We sought the biaxial strain in the (100) plane at which the band gap of MgSiO3 (Cm) reaches 1.523 eV, within 0.020 eV. The band gap was calculated with PBEsol in Quantum ESPRESSO 7.5. Only -1.5, -0.75, 0, +0.75 and +1.5 % are available as settings for the runs.

We started at 0 %. This gives 1.692 eV. The value is too high, and one run does not show which way to go. A run at +0.75 % gives 1.769 eV. A straight line through the last two runs points to about −1.65 %. The run at −1.5 %, the nearest setting, gives 1.512 eV. The target was 1.523 eV, and this result is within the tolerance. The search ended after three runs.